Identifying a crystal of specified band gap among crystals that contain cadmium

The question addressed is which of 10 crystals that contain cadmium reaches a band gap of 1.28 eV, within 0.10 eV. The band gap is obtained candidate by candidate from GLLB-SC calculations in GPAW. The calculations were performed on structures that had been relaxed with PBE beforehand.

As a basis for the selection, the table lists the previously known mean atomic mass of each candidate.

| candidate | structure | mean atomic mass (u) |
|---|---|---|
| Mg3CdS4 | P-43m | 39.20 |
| Be2Cd2TeSe3 | Pmm2 | 75.92 |
| CdPbF4 | P4/mmm | 65.93 |
| MgZn2CdTe4 | Pmm2 | 97.23 |
| MgZn2Cd3S6 | P3m1 | 57.05 |
| CdSn2O5 | Cmcm | 53.73 |
| Zn2Cd2HgS5 | Cm | 71.65 |
| MgCd2HgSe4 | Pmm2 | 95.70 |
| Cd2SeS | P-4m2 | 83.96 |
| ZnCd2Te3 | I-4m2 | 112.17 |

For crystals that contain cadmium, earlier results indicate that the band gap is mostly smaller where the mean atomic mass is higher. This trend is used to choose the next candidate. Zn2Cd2HgS5 is calculated first. Its band gap is 1.91 eV. Since the result is too high, the search moves to a higher mean atomic mass. The candidate Cd2SeS, whose mean atomic mass is 83.96 u, gives 1.67 eV. The last two results, joined by a straight line, point to a mean atomic mass of about 103.96 u. Calculation for the nearest remaining candidate, MgZn2CdTe4 with 97.23 u, returns 1.95 eV. With MgZn2CdTe4, the result moves in the opposite direction to that suggested by the rule of thumb. The mean atomic mass is clearly not all that counts, and the search continues with the remaining candidates. As the result exceeds the target, the next candidate should have a higher mean atomic mass. ZnCd2Te3, at 112.17 u, is chosen and yields 1.29 eV. This crystal therefore meets the target of 1.28 eV, and the search concludes after four runs.